## A target elastic constant C11 among crystals with the rock-salt structure

Among 15 crystals with the rock-salt structure, the aim is to find one with an elastic constant C11 of 295.7 GPa, within 30.0 GPa, calculating one candidate at a time with AM05 in Quantum ESPRESSO 7.5.

Earlier calculations give the mean nearest-neighbour distance of each candidate, as listed below.

```
candidate  mean nearest-neighbour distance (Å)
TaN                                     2.1861
CdO                                     2.3577
SrO                                     2.5678
ScN                                     2.2354
SnSe                                    2.9767
SnTe                                    3.1499
ScSb                                    2.9016
VC                                      2.0562
ScSe                                    2.6988
InN                                     2.3271
HfN                                     2.2497
ScAs                                    2.7074
ScS                                     2.5735
ZrN                                     2.2760
TaC                                     2.2186
```

As earlier results for crystals with the rock-salt structure show, those with a larger mean nearest-neighbour distance tend to have a lower elastic constant C11, which serves as a guide in choosing candidates.

With HfN as the first candidate, the result is 650.3 GPa.

Too high a result points to a larger mean nearest-neighbour distance, and ScAs, at 2.7074 Å, is calculated next, yielding 213.2 GPa.

The last two results, joined by a straight line, point to a mean nearest-neighbour distance of about 2.6210 Å. With 2.5735 Å, ScS comes closest of the remaining candidates. Its result is 267.2 GPa.

This crystal is therefore the one that was sought.